**Sr2CrN3 (P-1): adjusting the pressure to reach a set band gap**

Problem: at which pressure does the band gap of Sr2CrN3 (P-1) reach 0.56 eV, within 0.01 eV? We answer this with PBEsol calculations in VASP. Calculations are available only at the following settings: 0, 3, 6 and 12 GPa.

At 0 GPa, the first result is 0.64 eV.

Our first choice was an extreme setting, and it produced a value that is too high. Only one side of the range is left to search. Running 6 GPa gives 0.56 eV.

Since this result is within the tolerance of the target, no further run is needed.